## Finding the biaxial strain in the (001) plane that gives Cu2AgPt (P2/m) a target Fermi velocity

For Cu2AgPt (P2/m), we search for the biaxial strain in the (001) plane that gives a Fermi velocity of 7.46 ×10⁵ m/s within 0.02 ×10⁵ m/s, using PBEsol in GPAW. For this question, the data set offers runs at -1, 0, +1 and +2 % and nowhere else.

We start at 0 % and obtain 7.31 ×10⁵ m/s. Since the value is too low and one run gives no direction, the next run goes to -1 %. It returns 7.14 ×10⁵ m/s. From a linear estimate through the last two points, the target lies near +0.9 %. We take +1 %, the nearest setting, and get 7.46 ×10⁵ m/s. This value falls within the tolerance of the target, so the search ends here after three runs.